Calculations with VASP at the PBE level were used to find the biaxial strain in the (010) plane for which the maximum zone-centre phonon frequency without LO shift of NaO (Immm) lies within 0.4 cm⁻¹ of 831.4 cm⁻¹. I could run the calculations only at the following settings: -3.6, -2.4, -1.2 and 0 %.

The starting point was 0 %, where the value came out as 825.3 cm⁻¹. Since the first result, taken at the outermost setting, was too low, only one direction was left to explore. The next run used -2.4 % and returned 831.3 cm⁻¹. This is within the tolerance, so the search ended there after two runs.